Adjustment of biaxial strain in the (11-20) plane to reach the required mean nearest-neighbour distance of Ga2In3As5 (R3m)

At which biaxial strain in the (11-20) plane does the mean nearest-neighbour distance of Ga2In3As5 (R3m) come to 2.5150 Å, within 0.0010 Å? LDA calculations in CP2K 2026.2 were used to find out. Runs were possible only at -0.8, 0, +0.8 and +1.6 %.

At 0 %, the initial run yielded 2.5073 Å.

The last result was too low. The next setting, +1.6 %, was chosen on the side indicated by the fact that stretching a crystal usually moves its atoms apart. It gave 2.5234 Å.

The last two runs, joined by a straight line, indicated about +0.77 %. At +0.8 %, the closest available, the result was 2.5152 Å.

The result met the target of 2.5150 Å within the tolerance, so no further runs were made.